Using PET-OMat-S+D3(BJ) in UPET, I searched for the biaxial strain in the (0001) plane at which W3MoSe4S4 (P3m1) has a volume per atom of 18.5 Å³, within 0.1 Å³. Runs were only possible at -3, -2, -1 and 0 %, so the answer is limited to those points.

First try: 0 %, which gives 18.7 Å³. So far the result is too high, and stretching a crystal usually gives it more volume. That points to -1 %, and running it gave 18.4 Å³. That matches 18.5 Å³ within tolerance, so the search is done. By interpolation between the runs, the setting for exactly 18.5 Å³ is near -0.67 %.